Candidates with a given lattice parameter a from crystals of space group P-43m that contain phosphorus

Using SCAN in GPAW 26.7.0, the lattice parameter a is calculated candidate by candidate until one of the 8 crystals of space group P-43m that contain phosphorus comes within 0.03 Å of 5.46 Å. Below, each candidate is shown with its mean atomic mass, which is available in advance.

```json
[
  {"candidate": "AlB3P4", "mean atomic mass (u)": 22.91},
  {"candidate": "AlGa3P4", "mean atomic mass (u)": 45.01},
  {"candidate": "Li4Zn4AsP3", "mean atomic mass (u)": 38.09},
  {"candidate": "Li4Zn4As3P", "mean atomic mass (u)": 45.42},
  {"candidate": "InB3P4", "mean atomic mass (u)": 33.89},
  {"candidate": "Ga3InP4", "mean atomic mass (u)": 55.99},
  {"candidate": "Al3InP4", "mean atomic mass (u)": 39.96},
  {"candidate": "Al3GaP4", "mean atomic mass (u)": 34.32}
]
```

Within crystals of space group P-43m that contain phosphorus, earlier results point to a larger lattice parameter a for those with a higher mean atomic mass, in most cases. This serves as a guide in the search.

1. First in line is Al3InP4, with a lattice parameter a of 5.57 Å.
2. Too high. The search turns to Li4Zn4AsP3, whose mean atomic mass of 38.09 u is lower, and finds 5.74 Å.
3. This does not fit the rule of thumb: the result for Li4Zn4AsP3 is further from the target, showing that mean atomic mass alone does not settle it. The search continues. With the result too high, InB3P4 follows, having a lower mean atomic mass of 33.89 u. It gives 4.90 Å.
4. Drawing a straight line through the last two points, the target lies near a mean atomic mass of 36.69 u. The closest candidate left is Al3GaP4, at 34.32 u, with a result of 5.47 Å.

That makes it the crystal sought, and the search stops after four runs.